Finding the share of In replaced by Al that gives In2PN (Pmc2_1) the wanted lattice parameter c

Here the target is a lattice parameter c of 6.227 Å for In2PN (Pmc2_1), within 0.030 Å, and the quantity we vary is the share of In replaced by Al. Calculations are done with PET-OMat-S in UPET. Keep in mind that calculations are available only at 0, 25, 62.5, 87.5 and 100 %, so the answer has to be one of these settings.

We start at 62.5 % and obtain 6.034 Å. The value is below the target. With only one point we cannot yet tell the direction, so we try 100 %, which gives 5.645 Å. We moved away from the target, so the next run is at 25 %, in the opposite direction. It gives 6.241 Å. The result lies within the tolerance, and we are done. An interpolation between the calculated points puts the exact value of 6.227 Å at roughly 27.5 %.

The table below lists all runs described above, in the order in which they were made.

| share replaced (%) | c (Å) |
|---|---|
| 62.5 | 6.034 |
| 100 | 5.645 |
| 25 | 6.241 |